### Formation energy across crystals that contain hafnium and choice of a crystal with the wanted value

Here the question is which of 15 crystals that contain hafnium reaches a formation energy of -0.875 eV/atom within 0.100 eV/atom, answered by calculating one candidate at a time with r2SCAN+D3(BJ)-ATM in the unnamed plane-wave code. For reference, the table below lists the mean nearest-neighbour distance of all candidates, taken from earlier calculations.

```
candidate,mean nearest-neighbour distance (Å)
Hf4C3O (R-3m),2.2585
HfSiO4 (F-43m),1.6694
HfNb2SnS8 (P3m1),2.5141
Zr4HfO10 (Immm),2.1935
ZrHfTiGeO8 (I-4),1.9227
HfN (rock salt),2.2587
HfMoCN (P3m1),2.2075
ZrHf3O8 (P1),2.0600
HfTiCN (P3m1),2.2269
ZrHfO4 (Pmmn),2.0659
HfSn2Se3S3 (P3m1),2.6128
BaHfAl2O6 (R32),1.9892
ZrHfS4 (P2/m),2.5455
HfSn3O8 (C222),2.0490
HfTiO4 (Cmmm),1.9830
```

Since, for crystals that contain hafnium, a larger mean nearest-neighbour distance has mostly been found together with a higher formation energy, this trend served as a guide for the choice.

First in line is HfTiO4, yielding -3.529 eV/atom.

Below target. Next is ZrHfS4, chosen for its larger mean nearest-neighbour distance (2.5455 Å), with the result -1.882 eV/atom.

Since the value is below the target, the next choice is HfSn2Se3S3, whose mean nearest-neighbour distance is larger at 2.6128 Å. The result is -0.905 eV/atom.

This matches -0.875 eV/atom within the tolerance, and the search ends with this crystal.